Calculations with GFN1-xTB, performed in tblite 0.8.0, are used to locate the strain along [111] under uniaxial stress at which Sn (diamond) has a uniaxial stress of -1.1 GPa, within 0.1 GPa. Calculations are available only at the following settings: -2, -1, +1 and +2 %.

The search begins at +2 %, where the result is 1.5 GPa. It is well established that more stretching needs more tensile stress. As the current result was too high, the setting +1 % was the sensible next choice, and it returned 0.7 GPa. On a linear estimate from the last two runs, the target lies near -1.2 %. The nearest setting on offer is -1 %, with a result of -0.7 GPa. The two latest results, joined by a straight line, suggest about -1.6 %. At -2 %, the closest available value, the calculation gives -1.4 GPa. Between the neighbouring settings -2 % and -1 %, the results straddle -1.1 GPa, and neither is close enough to count as a success. Of the two, -2 % comes nearer, giving -1.4 GPa. A linear estimate places the target at roughly -1.6 %.